We look for the share of Rh replaced by Ag at which ScRh (CsCl type) has a volume per atom of 17.6 Å³. A deviation of up to 0.2 Å³ is accepted. Each run is a PET-OMAD-S calculation with UPET 0.3.1. The list of possible settings is fixed: 0, 25, 50, 75 and 100 %. Runs at other settings are not possible.

The search begins at 100 %, with a result of 19.3 Å³. Run one sat at the edge of the available settings. The value it gave was too high. So the search can only move one way from here. Next up is 75 %, which gives 18.4 Å³. From a linear estimate, the target lies at about 53 %. We pick 50 %, the nearest available setting, and get 17.5 Å³. That is close enough to 17.6 Å³. We stop after three runs.